Dependence of the mean nearest-neighbour distance of Mo4TeSeS6 (Pm) on pressure

For Mo4TeSeS6 (Pm), the pressure is sought that gives a mean nearest-neighbour distance of 2.411 Å to within 0.001 Å. Each setting is evaluated with SevenNet-l3i5+D3(BJ) in SevenNet. Runs can be carried out at 0, 2, 4 and 8 GPa, and at no other settings.

Starting at 0 GPa, the calculation returns 2.438 Å. As the result is too high and pressure usually brings the atoms closer together, the search moves to 2 GPa. That run gives 2.430 Å.

The last two runs, joined by a straight line, point to roughly 6.8 GPa. Since 8 GPa is the nearest setting available, it is calculated next and gives 2.411 Å. In total three runs were needed, as this result falls within the tolerance.